Task: find the pressure at which the density of Fe4Co2NiPd (P4mm) reached 9.379 g/cm³, within 0.010 g/cm³. Calculations were run with PBEsol in VASP. Only the settings 0, 2, 4 and 6 GPa were available for runs.

First run at 0 GPa: 9.126 g/cm³.

Result too low. Because pressure raises the density, the search moved to 2 GPa, which returned 9.207 g/cm³.

Fitting a straight line to the last two runs gave about 6.2 GPa. The closest setting on hand, 6 GPa, was run next and gave 9.374 g/cm³.

The search ended here, since the result was inside the tolerance. Total: three runs.